Adjusting pressure to reach a target lattice parameter b in AuPd2 (Cmcm)

For AuPd2 (Cmcm), the question is which pressure gives a lattice parameter b of 12.0560 Å, with a tolerance of 0.0090 Å. The runs use optB88-vdW in SIESTA 5.4.2. Calculations are available only at 0, 2, 4 and 8 GPa.

The first run, at 2 GPa, gives 12.0994 Å. The value found up to this point is too high. Pressure usually shortens the lattice parameters, so the search moves to 4 GPa, where the result is 12.0551 Å. Since the value is now within the tolerance, no further runs are needed. The search took two runs in all. To hit exactly 12.0560 Å, interpolation between the runs suggests a setting of about 3.96 GPa.